**Matching a wanted band gap among crystals of four elements**

I had 13 crystals of four elements and wanted one with a band gap of 0.91 eV, give or take 0.10 eV. Using rSCAN in GPAW 26.7.0, I calculated the band gap for one candidate after another. The structures themselves come from an earlier relaxation with PBEsol. The mean atomic mass is already known for all candidates, as listed here:

| candidate | structure | mean atomic mass (u) |
|---|---|---|
| GaIn5As3P3 | Cm | 80.13 |
| AlGaCu2Te4 | I-4 | 91.77 |
| MgZnCd2S4 | P3m1 | 55.34 |
| Li2NbOsS6 | R-3 | 48.94 |
| Si3Ge2SnN8 | C2 | 32.88 |
| TiNbCo8W2 | P3m1 | 81.66 |
| TiRu2BiO6 | R3 | 55.50 |
| Ge4TeSeS2 | Cm | 70.15 |
| TaInSeS | Pmm2 | 101.70 |
| GaIn2As2P | Cm | 80.03 |
| Al4SbAs2P | Cm | 51.31 |
| AlGa3SbAs3 | Cm | 72.83 |
| Na2GeTeO6 | R3 | 34.22 |

Earlier results offer a useful hint for crystals of four elements. Those with a higher mean atomic mass mostly have a smaller band gap, so I chose with that in mind. I started with MgZnCd2S4, which gives 2.17 eV. Since the value is too high, I chose GaIn2As2P, with a mean atomic mass of 80.03 u, which is higher. The result is 0.61 eV. The linear estimate from the last two results is a mean atomic mass of about 75.28 u. AlGa3SbAs3, with 72.83 u, is nearest among those left and gives 0.81 eV. This is the crystal I was looking for, and the search ends after three runs.